**Finding the biaxial strain in the (0001) plane at which ZrMoS4 (P-6m2) reaches a target mean nearest-neighbour distance**

For ZrMoS4 (P-6m2), the question was which biaxial strain in the (0001) plane would bring the mean nearest-neighbour distance to 2.465 Å, within 0.001 Å. Runs with PBE+D3(BJ) in the unnamed plane-wave code were made to settle it. Only -2.4, -1.6, -0.8 and 0 % were open to calculation, so the answer had to be chosen from among these values.

Starting at 0 %, we found 2.485 Å. Given a value that was too high, and given that stretching a crystal usually moves its atoms apart, the search moved to −1.6 %. The calculation returned 2.471 Å.

From the last two runs, a linear estimate put the target at about −2.29 %. The nearest setting we could use was −2.4 %. It gave 2.465 Å. With the result inside the tolerance around the target of 2.465 Å, the search finished after three runs.